### Finding the share of N replaced by C that gives NbMoN2 (Pmm2) a chosen density of states near the Fermi level

In this example, the question is at which share of N replaced by C the density of states near the Fermi level of NbMoN2 (Pmm2) reaches 0.34 states/eV per atom, within 0.01 states/eV per atom. To answer it, we run calculations with PBE in the unnamed plane-wave code. For this question, the allowed settings are 0, 6.25, 12.5 and 25 %. A run at any other setting is not possible.

To begin, a run at 0 % yields 0.41 states/eV per atom. With the first run at the end of the range and its value too high, the settings on one side are all that is left. The run with 12.5 % gives 0.34 states/eV per atom. We are now within the tolerance, which ends the search after two runs.